**Pressure as a handle on the basal-plane Drude plasma energy of Sn (I4_1/amd)**

Task: find the pressure at which the basal-plane Drude plasma energy of Sn (I4_1/amd) reaches 9.67 eV, within 0.01 eV. Each trial is a PBEsol calculation in VASP. Keep in mind that calculations are possible at 0, 1, 2 and 3 GPa only.

At 0 GPa, the first run gives 9.46 eV. Since the starting setting was an extreme one and its result came out too low, the search can only move in one direction. Trying 1 GPa gives 9.54 eV.

A straight line through the last two runs reaches the target at about 2.6 GPa. The nearest available setting is 3 GPa, which gives 9.67 eV. With this, the result is within the tolerance and we stop after three runs.